This memo tracks a search: for CaZnCdSb2 (P3m1), what biaxial strain in the (0001) plane brings the in-plane stress to 1.6 GPa within 0.2 GPa? Each run uses PBEsol in VASP 6.6.1. Keep in mind that the calculations can only be done at -2, -1, +1 and +2 %.

Our first run is at -2 %. It comes out at -2.1 GPa. So far the result is too low. We know that more stretching needs more tensile stress, so that points to +1 % as the next setting. It gives 0.9 GPa. A straight line through the last two runs reaches the target at about +1.7 %. The nearest available setting is +2 %, which gives 1.7 GPa. Good enough: it is inside the tolerance band around 1.6 GPa, so no further runs are needed.